For GaN (zinc blende), the task is to find the thickness of a film with (110) faces at which the mean nearest-neighbour distance equals 1.9263 Å to within 0.0010 Å. The runs below are Tersoff calculations done in LAMMPS 22 Jul 2025. Calculations are available at 4.9, 8.1, 11.3 and 14.6 Å and at no other settings.

The search begins with a run at 4.9 Å, which gives 1.9067 Å. The first run was made at an extreme setting, and the result was below the target. This leaves settings on one side only. We therefore try 11.3 Å next and obtain 1.9201 Å. Since the last step fell short of the target, we go on to 14.6 Å. The result is 1.9261 Å. With this result close enough to 1.9263 Å, the search ends after three runs.